Adjusting the pressure to reach a target density in Si3Ge2SnC2 (Pm)

For Si3Ge2SnC2 (Pm), the aim was to find the pressure at which the density reaches 5.214 g/cm³, to within 0.040 g/cm³. The calculations were made with PBEsol in GPAW. The calculations can only be carried out at 0, 5, 10, 15 and 20 GPa, so the answer is limited to these settings.

The calculation at 0 GPa, the first of the series, gave 4.977 g/cm³. With the result too low, I relied on the fact that pressure raises the density. That points towards 5 GPa, which gave 5.200 g/cm³. As this is within the tolerance, no further runs were needed. The search took two runs in total.